Calculations with PBE in the unnamed plane-wave code are used to determine the strain along [001] under uniaxial stress at which AlGaBi2 (P-4m2) has a density of 6.430 g/cm³, within 0.004 g/cm³. Because the runs were restricted to -2, -1, 0, +1 and +2 %, intermediate settings are not considered here.

The first run, at +2 %, gives 6.341 g/cm³. It is known that stretching a crystal usually lowers its density. With the current value too low, the search therefore continues at +1 %, where the result is 6.362 g/cm³. A straight line through the last two runs reaches the target at about -2.2 %. The nearest available setting is -2 %, which gives 6.428 g/cm³. That value is acceptable, and the search is complete.